I used mBJ in VASP to find which of 13 crystals of three elements reaches a minimum direct gap of 5.42 eV. The tolerance was 0.20 eV, and each run covered one candidate. The structures were not relaxed with the method used here. That step was done with PBEsol. Below is the mean atomic mass of each candidate, known before the search.

| candidate | mean atomic mass (u) |
|---|---|
| ScInO3 (R32) | 41.55 |
| BaSb2O6 (P-31m) | 52.98 |
| Si3GeO8 (R-3) | 23.74 |
| CdZnS2 (R3m) | 60.48 |
| GeCO4 (P2_1) | 24.77 |
| Zr3TiO8 (P-43m) | 37.46 |
| CsAuTe (Pmma) | 152.49 |
| AlHO2 (Pa-3) | 15.00 |
| HgAl2Se4 (I-4) | 81.49 |
| Mg3ZnO4 (C2/m) | 25.29 |
| NiSi3P4 (I-42m) | 33.36 |
| LuPO4 (P6_422) | 44.99 |
| YTlS2 (R-3m) | 89.35 |

The choice was guided by earlier results for crystals of three elements. In those, a higher mean atomic mass mostly came with a smaller minimum direct gap.

GeCO4 came first. Its minimum direct gap is 6.13 eV. That is too high. So the next candidate has a higher mean atomic mass: Zr3TiO8, at 37.46 u. It gives 4.40 eV. The last two results, on a straight line, reach the target at a mean atomic mass near 29.98 u. Among the candidates left, NiSi3P4 is nearest with 33.36 u. It comes out at 0.76 eV. The rule of thumb doesn't hold for NiSi3P4. Its result moved away from the target, so mean atomic mass is not the whole story. As the value falls short of the target, the next candidate is chosen with a lower mean atomic mass. This is Mg3ZnO4 (25.29 u), which yields 5.54 eV. That matches the target of 5.42 eV. The search ends with this crystal, after four runs.